The aim of this search is the biaxial strain in the (001) plane that brings the volume per atom of AuBr (I4_1/amd) to 28.0 Å³ within 0.1 Å³. All runs use PBE+D3(BJ) in VASP 6.6.1. Runs are possible only at -1.5, 0, +1.5 and +3 %, so the answer has to come from these settings.

At −1.5 % I get 27.5 Å³. The value so far was too low. Since stretching a crystal usually gives it more volume, I moved to +1.5 %, on the side this points to, and obtained 28.5 Å³.

The linear estimate from the last two runs is about 0.0 %. At 0 %, the nearest setting I can use, the result is 28.0 Å³. This result lies within the tolerance, and I ended the search at this point.